### Search over strain along [11-20] under uniaxial stress for a target minimum direct gap in InPO3 (R3m)

We have been determining, by calculation with rev-vdW-DF2 in VASP, which strain along [11-20] under uniaxial stress gives InPO3 (R3m) a minimum direct gap of 1.03 eV to within 0.01 eV. The calculations could only be carried out at -1.5, -0.75, 0, +0.75 and +1.5 %, so the answer has to be read from these settings.

The first run, at 0 %, gave 1.10 eV.

The result lay too high. To learn which way to move, we ran a second calculation at −1.5 %, giving 1.17 eV.

The last two runs, joined by a straight line, point to about +1.50 %. At +1.5 %, the nearest setting we could use, the calculation gave 1.02 eV.

That is close enough to the target of 1.03 eV, and no further runs were needed.

The table below lists all runs described so far, in the order in which they were made.

```
strain (%)  minimum direct gap (eV)
0                              1.10
−1.5                           1.17
1.5                            1.02
```